# AlGa2N3 (Cmc2_1): setting the band gap through the choice of strain along [010] under uniaxial stress

Which strain along [010] under uniaxial stress brings the band gap of AlGa2N3 (Cmc2_1) to 2.63 eV, within 0.01 eV? Calculations with PBE in ABINIT can answer this. The crystal structures had been relaxed with PBEsol before these calculations. No settings other than 0, +1.2, +2.4 and +3.6 % can be used for the runs.

At 0 %, the calculation gives 2.70 eV.

An extreme setting was used first, and the value it produced is too high. The remaining options are all on one side, so the next run is at +1.2 %, with the result 2.63 eV.

This lies within the tolerance, so the search ends here.